Among 11 crystals that contain phosphorus, one with a shear modulus of 36.2 GPa ± 0.5 GPa is sought. Each candidate is calculated in turn, using GFN1-xTB in tblite.

Previously calculated volumes per atom of the candidates are as follows.

```
candidate          volume per atom (Å³)
Al2Ga3InP6 (Cm)                    22.6
Al2GaAs2P (Cm)                     22.1
Ga6In2SbAsP6 (P1)                  23.8
Al3As2P (I-4m2)                    21.5
Al4Ga2As5P (Cm)                    22.2
AlIn3P4 (P-4m2)                    25.1
Al6Ga2As7P (Cm)                    22.1
GaInAsP (P-4m2)                    24.5
In4BiAsP2 (R3m)                    30.2
In5AsP4 (Imm2)                     26.9
Al5AsP4 (I-4)                      21.4
```

Among crystals that contain phosphorus, a larger volume per atom mostly goes with a lower shear modulus, according to earlier results. The search uses this.

1. GaInAsP is calculated first: 26.2 GPa.
2. Below target. Al5AsP4, whose volume per atom is smaller at 21.4 Å³, gives 36.6 GPa.

This crystal is the one sought. Search complete.